The question is at which strain along [1-100] under uniaxial stress the volume per atom of TiSn2Se3S3 (P3m1) reaches 22.52 Å³, within 0.01 Å³. I answered it with SevenNet-l3i5+D3(BJ) calculations in SevenNet 0.13.0. Keep in mind that runs are only possible at -2.4, -1.6, -0.8 and 0 %, so the answer has to be one of those settings.

The first setting tried is 0 %, which gives 22.59 Å³.

The current value is too high, and stretching a crystal usually gives it more volume. That makes -1.6 % the sensible next step. It gave 22.46 Å³.

A straight-line fit to the last two runs points to about -0.86 %. The nearest setting is -0.8 %, with a result of 22.52 Å³.

That sits within the tolerance of the target, so no further runs are needed. Total: three runs.